Locating the strain along [010] under uniaxial stress that yields a desired minimum direct gap for InI (Cmcm)

Using VASP with r2SCAN, we search for the strain along [010] under uniaxial stress that brings the minimum direct gap of InI (Cmcm) to 1.59 eV within 0.01 eV. Runs can be carried out only at -1.6, -0.8, 0, +0.8 and +1.6 %, with no intermediate settings.

A first calculation at 0 % returns 1.62 eV. This is too high, and one run does not show which direction lowers it. A second run at -1.6 % gives 1.57 eV. A straight line through the last two runs reaches the target at about -0.96 %. The nearest available setting, -0.8 %, gives 1.59 eV. This value falls inside the tolerance, which concludes the search.